For CdHg2Te3 (Imm2), the biaxial strain in the (001) plane is varied until the volume per atom equals 33.82 Å³ within 0.05 Å³. All runs use LDA in CP2K 2026.2. No settings other than -2.4, -1.2, 0, +1.2 and +2.4 % are available for runs.

At +2.4 %, the first result is 34.23 Å³. The value so far is too high. Since stretching a crystal usually gives it more volume, +1.2 % was run next. It gave 34.03 Å³. A straight line through the last two runs reaches the target at about -0.1 %. The nearest available setting, 0 %, gives 33.81 Å³. This is within the tolerance of the target, and the search ends.